## Identifying a crystal with a set density among crystals of space group C2/m

The aim is a density of 13.542 g/cm³ (within 0.300 g/cm³) among 12 crystals of space group C2/m. PBEsol calculations in VASP treat one candidate at a time.

The table below lists the known mean atomic mass of every candidate.

| candidate | mean atomic mass (u) |
|---|---|
| NbNO | 41 |
| Rb2K3Cl5 | 47 |
| PdBi2 | 175 |
| YHf | 134 |
| ZrRu3N4 | 56 |
| Y2SiGeO7 | 36 |
| Co2PdPtO4 | 60 |
| Cd2Sn3O8 | 55 |
| Ta4Co7Ag | 104 |
| CdSnO3 | 56 |
| Fe3Ni8Rh | 62 |
| ZrHf2TiO2 | 88 |

Guided by earlier results for crystals of space group C2/m, in which a higher mean atomic mass mostly accompanies a higher density, the search picks candidates accordingly.

The first candidate, Co2PdPtO4, gives a density of 9.958 g/cm³. A higher mean atomic mass is needed, and Ta4Co7Ag (104 u) is calculated next, returning 13.457 g/cm³. After two runs, Ta4Co7Ag is found to give 13.457 g/cm³, which meets the target.